### The density of Ru (hcp) as a function of pressure, with a search for a target value

Using PBEsol in the unnamed plane-wave code, I searched for the pressure that gives Ru (hcp) a density of 13.011 g/cm³, within 0.030 g/cm³. Runs were possible only at 0, 4, 8, 12 and 16 GPa, so the answer is limited to these settings.

The run at 16 GPa comes first and gives 13.139 g/cm³.

Because pressure raises the density and the current value is too high, the next setting to try is 12 GPa. It gives 13.012 g/cm³. This falls within the tolerance, so I ended the search.